At what pressure does the minimum direct gap of SnO2 (rutile) reach 2.553 eV, within 0.030 eV? Calculations with LAK in VASP 6.6.1 answer the question. Runs were possible at a fixed set of values, namely 0, 4, 8 and 12 GPa.

A first run at 0 GPa returns 1.928 eV. Starting at one end of the range gave a value below the target. The search can now only go in one direction. It continues with 4 GPa. The result there is 2.151 eV.

The last two runs define a straight line. It hits the target at roughly 11.2 GPa. At 12 GPa, the nearest setting, the value is 2.565 eV. This meets the target closely enough, and the search ends.